This search aimed to find, among 8 crystals that contain hydrogen, one whose density came within 0.200 g/cm³ of 5.675 g/cm³. Each candidate was calculated in turn with MACE-MPA-0+D3(BJ) using MACE.

The mean atomic mass of each candidate was already known and is listed in the following table.

| candidate | structure | mean atomic mass (u) |
|---|---|---|
| SnH4N2F2 | C2/m | 21.0 |
| BaH2 | P6_3/mmc | 46.4 |
| KBH8O7 | P-1 | 10.0 |
| H2O | Cmc2_1 | 6.0 |
| CaLiSnHO4 | P2_1 | 28.8 |
| AgH | wurtzite | 54.4 |
| H2O | I4_1/amd | 6.0 |
| H4CSN2 | Pmc2_1 | 9.5 |

Earlier results for crystals that contain hydrogen showed that those with a higher mean atomic mass mostly had a higher density, and this guided the choice of candidates.

Starting with H2O (I4_1/amd), the density was found to be 1.493 g/cm³. As the result lay below the target, BaH2 was taken next for its higher mean atomic mass of 46.4 u, and it gave 4.653 g/cm³. Since the result was too low, the next candidate was chosen with a higher mean atomic mass. This was AgH (54.4 u), which gave 8.257 g/cm³. No candidate was found to meet the requirement. From the computed values and the search rule, the mean atomic mass of the wanted crystal was expected to lie between 46.4 u and 54.4 u. None of the candidates not yet calculated fell there. The best result remained 4.653 g/cm³, obtained for BaH2, after three runs in total.